### Which of the crystals that contain lanthanum has the wanted Fermi velocity

Which of 11 crystals that contain lanthanum has a Fermi velocity of 2.995 ×10⁵ m/s, within 0.100 ×10⁵ m/s? Calculations in VASP with r2SCAN answer this, one candidate after another. The table below gives the mean nearest-neighbour distance for each candidate. These values come from earlier calculations.

```
candidate,structure,mean nearest-neighbour distance (Å)
LaLuBiP,R3m,2.9625
LaAlGe,P-6m2,2.7595
La3Tl,Cu3Au type,3.5840
LaSc3,Fm-3m,3.3033
LaN2,fluorite,2.5223
LaGe2,P6/mmm,2.8088
LaTe,NiAs type,3.2765
LaInAg2,Heusler,3.1173
La3In,Cu3Au type,3.5899
ThLa,CsCl type,3.5449
LaPd3,Cu3Au type,2.9719
```

Earlier results for crystals that contain lanthanum help here. In them, mean nearest-neighbour distance and Fermi velocity mostly move in opposite directions. The choice of candidate follows from this.

1. The first candidate is LaInAg2. Its Fermi velocity comes out at 6.660 ×10⁵ m/s.
2. The result is too high. The search moves to a larger mean nearest-neighbour distance. The next candidate is La3In, at 3.5899 Å. It yields 2.911 ×10⁵ m/s.

This is within the tolerance of the target. This crystal is the one we were looking for.